## Ionisation energy across films that contain gallium: finding a suitable candidate

Among 12 films that contain gallium, we want the one whose ionisation energy lies within 0.090 eV of 4.928 eV. We calculate the ionisation energy for one candidate at a time with PBE, using Quantum ESPRESSO 7.5. The band gaps of the candidates, known from earlier calculations, are as follows:

| candidate | crystal structure | film | band gap (eV) |
|---|---|---|---|
| Ga2In3As4P(11-20) | R3m | 8.4 Å | 0.967 |
| Al3Ga3Sb3As2P(10-10) | P31m | 12.5 Å | 0.649 |
| Ga2SbAsP2(100) | Imm2 | 5.9 Å | 0.314 |
| AlGaCu2O4(010) | C2/m | 7.4 Å | 0.831 |
| GaIn5As6(010) | Cm | 19.4 Å | 0.260 |
| GaInAs2(11-20) | R3m | 8.4 Å | 0.923 |
| AlGa2AsP2(11-20) | P3m1 | 5.9 Å | 0.494 |
| AlGaO3(100) | C2/m | 15.7 Å | 2.671 |
| GaCuPCl(11-20) | R3m | 7.7 Å | 1.832 |
| TaGaO4(010) | Pmc2_1 | 5.0 Å | 3.380 |
| AlGa2P2N(100) | Imm2 | 3.6 Å | 1.119 |
| Ga5As4P(11-20) | R3m | 8.1 Å | 1.113 |

Among films that contain gallium, a larger band gap has mostly gone with a higher ionisation energy in earlier results, and this guides which candidate to try next.

1. First up is AlGa2P2N(100), with a calculated ionisation energy of 5.250 eV.
2. To bring the value down toward the target, we try a smaller band gap. AlGaCu2O4(010), at 0.831 eV, gives 4.686 eV.
3. The last two results, joined by a straight line, indicate a band gap of about 0.955 eV. The next candidate is therefore Ga2In3As4P(11-20), whose band gap of 0.967 eV is closest, and the calculation gives 4.987 eV.

This crystal falls within the tolerance of the target, so the search ends with it.